The task was to find the biaxial strain in the (100) plane at which the density of TaW3O8 (Pmmm) reached 10.95 g/cm³, within 0.01 g/cm³. This was answered with calculations using PET-OMAD-S in UPET. Runs could be carried out only at -2.25, -1.5, -0.75 and 0 %.

The first run, at -0.75 %, gave 10.77 g/cm³. The next setting followed from physics: stretching a crystal usually lowers its density. As the value was too low, we ran -1.5 %, which gave 10.86 g/cm³.

Drawing a straight line through the last two results gave about -2.25 % for the target. The run at -2.25 %, the nearest possible setting, gave 10.95 g/cm³. With this result inside the tolerance, the search was complete after three runs.

The table below lists all runs described above, in the order in which they were made.

```
strain (%)  density (g/cm³)
-0.75                 10.77
-1.5                  10.86
-2.25                 10.95
```